Task: find the share of Ga replaced by In at which the Poisson's ratio of AlGa3Sb4 (Cm) reaches 0.264, within 0.002. Calculations with PBE in the unnamed code answer this. Runs are possible only at 0, 33.3, 66.7 and 100 %.

Run one: 33.3 %, giving 0.253.
That is too low. One run cannot show which way to go, so a second one follows at 100 %. It gives 0.273.
Drawing a straight line through the last two results puts the target at about 70 %. The run at 66.7 %, the nearest setting, gives 0.264.
This lies within the tolerance. Done in three runs.